The question here is which of 8 crystals of four elements has a minimum direct gap of 2.382 eV, within 0.100 eV. We calculate the minimum direct gap for one candidate at a time with PBEsol in GPAW. The table below gives the mean atomic mass of each candidate, which is known beforehand.

```json
[
  {"candidate": "CaMnAsF", "structure": "P4/nmm", "mean atomic mass (u)": 47.2},
  {"candidate": "CaTiSiO5", "structure": "C2/c", "mean atomic mass (u)": 24.5},
  {"candidate": "SiGe2SnO8", "structure": "Imm2", "mean atomic mass (u)": 35.0},
  {"candidate": "AlGaCdTe4", "structure": "I-4", "mean atomic mass (u)": 102.8},
  {"candidate": "K2TlAgF6", "structure": "Fm-3m", "mean atomic mass (u)": 50.4},
  {"candidate": "Mg4TeSeS2", "structure": "Cmmm", "mean atomic mass (u)": 46.0},
  {"candidate": "TaPb2PO6", "structure": "Amm2", "mean atomic mass (u)": 72.2},
  {"candidate": "NaCSN", "structure": "R3m", "mean atomic mass (u)": 20.3}
]
```

For crystals of four elements, earlier results suggest that the mean atomic mass and the minimum direct gap tend to move in opposite directions: a higher mean atomic mass mostly means a smaller minimum direct gap. That guides which candidate to try.

The first candidate, SiGe2SnO8, gives 1.708 eV. Too low, so the next candidate should have a lower mean atomic mass. We take NaCSN (20.3 u) and get 4.216 eV. Drawing a straight line through the last two points, the target should be near a mean atomic mass of 31.0 u. We take CaTiSiO5 (24.5 u), the nearest one left, and get 3.166 eV. We stopped here without a match. Going by the results so far and the rule we searched with, the crystal we want should have a mean atomic mass between 24.5 u and 35.0 u, but none of the untried candidates falls in that range. The closest we got was SiGe2SnO8, at 1.708 eV.